### Finding the biaxial strain in the (010) plane that gives WMo3S8 (Imm2) a set in-plane stress

We want the biaxial strain in the (010) plane at which the in-plane stress of WMo3S8 (Imm2) reaches −2.66 GPa, within 0.50 GPa. optB88-vdW calculations in CP2K 2026.2 answer this. We restrict the search to the settings we can compute, which are -2, -1, +1 and +2 %.

Run one uses −2 % and yields −5.85 GPa. Here more stretching needs more tensile stress. Our result is too low, so −1 % is the sensible next step. It yields −2.82 GPa. We are within the tolerance now, and the search stops after two runs.